Using PBEsol in GPAW, we compute the band gap of 12 crystals that contain iodine one by one until a candidate reaches 1.066 eV within 0.100 eV.

The table below gives the formation energy of every candidate from earlier calculations.

```
candidate,formation energy (eV/atom)
InAgPI (R3m),-0.1385
MgInS2I (P2/m),-0.7289
Hg2AsI (R-3m),-0.0721
SbTe2I (Pmma),-0.1534
Au2P3TeI2 (Pm),0.0100
CsRbSnIBr5 (Imm2),-1.3500
TlPbI2Br (P4/mmm),-0.6969
RbI (CsCl type),-1.6409
Mg4CI4 (I4/mmm),-0.4224
Cs2GeSnI6 (P4/m),-1.0851
NbBiAs2I2 (Imm2),-0.2136
Li2IBr (R3m),-1.5085
```

The choice of candidates follows a trend seen in earlier results for crystals that contain iodine. In these, a higher formation energy usually comes with a smaller band gap.

Our first calculation, for Li2IBr, gives 3.929 eV.

This is too high, so we turn to a crystal with a higher formation energy: NbBiAs2I2, with a formation energy of −0.2136 eV/atom, gives 0.000 eV.

From a straight line through the two most recent results, the target corresponds to a formation energy of about −0.5649 eV/atom. The closest remaining crystal is TlPbI2Br (−0.6969 eV/atom), with a result of 1.038 eV.

This makes it the crystal sought, and the search stops here.